For Zr4CN3 (R-3m), the volume per atom depends on the biaxial strain in the (0001) plane. This search finds the biaxial strain in the (0001) plane that gives a volume per atom of 12.22 Å³, within 0.04 Å³. The calculations are done with PBEsol in VASP 6.6.1. Only the settings -2.4, -1.2, 0, +1.2 and +2.4 % are available for runs.

The search starts at 0 %. The result is 12.06 Å³. The current value is too low. It is known that stretching a crystal usually gives it more volume. The search therefore moves to +2.4 %, which gives 12.43 Å³. A linear estimate from the last two runs puts the target near +1.0 %. The closest setting that can be used is +1.2 %. It gives 12.24 Å³. The result matches the target of 12.22 Å³ within the tolerance. No further runs are needed.

The runs described above are listed below in chronological order.

```
strain (%)	volume per atom (Å³)
0	12.06
2.4	12.43
1.2	12.24
```